Strain along [110] under uniaxial stress as a control parameter for the uniaxial stress of SrTiO3 (cubic perovskite)

The question addressed here is the strain along [110] under uniaxial stress needed for the uniaxial stress of SrTiO3 (cubic perovskite) to reach 2.999 GPa within 0.500 GPa. It is answered by PW91 calculations run in VASP 6.6.1. Calculations are available only at -2, -1, +1 and +2 %.

The initial run is made at -1 % and gives -2.750 GPa.

So far the value is too low. It is known that more stretching needs more tensile stress. The next run accordingly used +2 % and obtained 5.209 GPa.

A straight line through the previous two results crosses the target at about +1.2 %. Taking the nearest available setting, +1 %, yields 2.651 GPa.

This lies within the tolerance, and the search ends after three runs.